We're looking through 11 crystals that contain gallium for a minimum direct gap of 1.9 eV, with a tolerance of 0.1 eV. The minimum direct gap of each candidate is calculated with PBEsol+U in VASP 6.6.1 as we go. Before any of these calculations, the crystal structures had been relaxed with PBE, which is another method.

Here is the mean atomic mass of each candidate, which is already known:

```
candidate  structure  mean atomic mass (u)
Sc2AlGaO6         R3                    28
LiGaO2        Pna2_1                    27
ZnAlGaO4         R3m                    32
InGaZnO4         R3m                    45
Lu2AlGaO6         R3                    54
LaGa2BiO6        R32                    58
ScZnGaO4         R3m                    35
GaCuO2        Pna2_1                    41
GaBO3           R-3c                    26
NaGaO2        Pna2_1                    31
GaCuSe2        I-42d                    73
```

Going by earlier results for crystals that contain gallium, those whose mean atomic mass is higher mostly have a minimum direct gap that is smaller. That steers the next pick.

1. The first candidate is GaBO3, and it gives 3.7 eV.
2. The result exceeds the target, and the search turns to a higher mean atomic mass. The choice is GaCuO2, at 41 u, which yields 0.3 eV.
3. Drawing a straight line through these two points, the target falls near a mean atomic mass of 34 u. Closest among the remaining crystals is ScZnGaO4 (35 u), which gives 2.7 eV.

So this is where the search ends up after three runs. From the results so far and the rule we used to steer it, the crystal we want should have a mean atomic mass between 35 u and 41 u, with 1.9 eV as the goal. None of the candidates we haven't tried yet falls inside that range. The closest result was for ScZnGaO4, at 2.7 eV.